Calculations with PBE, run in the unnamed code, are made one candidate at a time to find which of 9 films that contain arsenic reaches an ionisation energy of 5.08 eV, within 0.03 eV.

Below, the mean nearest-neighbour distance of each candidate is given as found in earlier calculations.

| candidate | crystal structure | film | mean nearest-neighbour distance (Å) |
|---|---|---|---|
| Al2BiAs(11-20) | P3m1 | 6.4 Å | 2.5396 |
| AlGaInAs3(010) | Imm2 | 10.4 Å | 2.5084 |
| In2AsP(11-20) | R3m | 10.7 Å | 2.5888 |
| Sb2As2Te3S3(010) | C2/m | 6.0 Å | 2.5106 |
| AlIn2As2N(100) | Imm2 | 5.8 Å | 2.2933 |
| Ca4LiGaAs4(010) | Cm | 8.5 Å | 2.6426 |
| Al3In3Sb2AsP3(10-10) | P31m | 18.9 Å | 2.5194 |
| Al3GaInAs5(11-20) | R3m | 4.1 Å | 2.4417 |
| BAs(110) | zinc blende | 20.4 Å | 2.0653 |

For films that contain arsenic, earlier results suggest that the mean nearest-neighbour distance and the ionisation energy tend to move in opposite directions. Candidates with a larger mean nearest-neighbour distance are therefore expected to have a lower ionisation energy. The first candidate is Al3In3Sb2AsP3(10-10), and its ionisation energy comes out as 4.43 eV. To bring the value up, the search moves to a smaller mean nearest-neighbour distance. With 2.2933 Å, AlIn2As2N(100) is chosen, and it gives 4.73 eV. This is too low, so a crystal with a smaller mean nearest-neighbour distance is tried next: BAs(110), whose mean nearest-neighbour distance is 2.0653 Å. It gives 5.06 eV. The result is close enough to 5.08 eV, so this crystal is the one the search was looking for.